This search looks among 13 crystals that contain indium for a band gap of 1.392 eV, within 0.070 eV, calculating one candidate at a time with MS2 in GPAW 26.7.0. PBE was used beforehand to relax the crystal structures. For every candidate, the mean atomic mass is known in advance:

```json
[
  {"candidate": "GaIn3P4", "structure": "Cm", "mean atomic mass (u)": 67.26},
  {"candidate": "In2CuO4", "structure": "spinel", "mean atomic mass (u)": 51.03},
  {"candidate": "Al3InAs2P2", "structure": "Pm", "mean atomic mass (u)": 50.94},
  {"candidate": "In2CuAu", "structure": "P-3m1", "mean atomic mass (u)": 122.54},
  {"candidate": "InBAs2", "structure": "P3m1", "mean atomic mass (u)": 68.87},
  {"candidate": "In5AsP4", "structure": "Imm2", "mean atomic mass (u)": 77.29},
  {"candidate": "LiIn2Rh", "structure": "Heusler", "mean atomic mass (u)": 84.87},
  {"candidate": "AlGaIn2O6", "structure": "P-6m2", "mean atomic mass (u)": 42.23},
  {"candidate": "GaIn3P4", "structure": "P-43m", "mean atomic mass (u)": 67.26},
  {"candidate": "NaCaIn3P4", "structure": "P-43m", "mean atomic mass (u)": 59.05},
  {"candidate": "LiInO2", "structure": "R-3m", "mean atomic mass (u)": 38.44},
  {"candidate": "Zn2GaIn3O8", "structure": "R-3m", "mean atomic mass (u)": 48.07},
  {"candidate": "In2O3", "structure": "C2/m", "mean atomic mass (u)": 55.53}
]
```

Guiding the choice here is a trend from earlier results for crystals that contain indium, in which a higher mean atomic mass mostly comes with a smaller band gap.

1. The first candidate is LiInO2, with a band gap of 2.445 eV.
2. Too high. Next comes InBAs2, whose mean atomic mass is higher at 68.87 u, and it gives 0.000 eV.
3. Drawing a straight line through the last two results points to a mean atomic mass of about 51.55 u. In2CuO4, with 51.03 u, is nearest among those left and gives 0.000 eV.
4. Too low. Next comes AlGaIn2O6, whose mean atomic mass is lower at 42.23 u, and it gives 1.786 eV.
5. From a linear estimate through the last two results, the target lies near a mean atomic mass of 44.17 u. The closest remaining candidate is Zn2GaIn3O8, at 48.07 u, giving 1.378 eV.

The search is complete, since this crystal's result is within the tolerance.